At what strain along [0001] under uniaxial stress is the mean nearest-neighbour distance of Al2GaP3 (P3m1) 2.3506 Å, to within 0.0020 Å? We find out with PBEsol calculations in VASP 6.6.1. Runs are possible only at -1.6, -0.8, 0, +0.8 and +1.6 %.

The first try uses 0 % and yields 2.3626 Å. The current result is too high. It is known that stretching a crystal usually moves its atoms apart. This points to −1.6 %, which gives 2.3465 Å.

Since the results at −1.6 % and 0 % bracket the target, we try −0.8 % in between and get 2.3556 Å. No setting reaches 2.3506 Å within the tolerance. −1.6 % and −0.8 % are neighbours, and their results bracket the target, but neither lies within the tolerance. The closest is −1.6 %, with 2.3465 Å. A straight line between the two results reaches 2.3506 Å at about −1.24 %.

Here are the runs, listed in the order in which they were carried out.

```
strain (%)	mean nearest-neighbour distance (Å)
0	2.3626
-1.6	2.3465
-0.8	2.3556
```